The search covers 8 films that contain aluminium for an ionisation energy of 6.178 eV ± 0.050 eV. Each candidate is calculated separately with PW91 in VASP. All structures had been relaxed with PBE before these calculations.

The band gap of each candidate is known from earlier calculations and is listed below.

<table>
<tr><th>candidate</th><th>crystal structure</th><th>film</th><th>band gap (eV)</th></tr>
<tr><td>GaAlAs2(100)</td><td>Pmn2_1</td><td>8.1 Å</td><td>1.549</td></tr>
<tr><td>LaAlO3(100)</td><td>I4/mcm</td><td>10.8 Å</td><td>3.756</td></tr>
<tr><td>LiAlO2(11-20)</td><td>R-3m</td><td>12.7 Å</td><td>3.575</td></tr>
<tr><td>AlN(10-10)</td><td>wurtzite</td><td>5.4 Å</td><td>2.496</td></tr>
<tr><td>Sc5AlN6(100)</td><td>C2/m</td><td>6.7 Å</td><td>0.468</td></tr>
<tr><td>Al3SbAs2(010)</td><td>Imm2</td><td>18.8 Å</td><td>0.619</td></tr>
<tr><td>Al2O3(001)</td><td>C2/m</td><td>22.0 Å</td><td>2.820</td></tr>
<tr><td>Ga3AlAs4(010)</td><td>Cm</td><td>10.2 Å</td><td>0.844</td></tr>
</table>

In earlier results for films that contain aluminium, the band gap and the ionisation energy mostly rise together. A candidate with a larger band gap is therefore expected to have a higher ionisation energy.

1. The first candidate is Ga3AlAs4(010), with an ionisation energy of 5.078 eV.
2. The value is too low. AlN(10-10), whose band gap is larger at 2.496 eV, gives 5.721 eV.
3. Linear estimate: band gap near 3.670 eV. The nearest remaining candidate, LaAlO3(100) at 3.756 eV, gives 6.206 eV.

That meets the target within the tolerance. This crystal is the one sought, and the search ends here.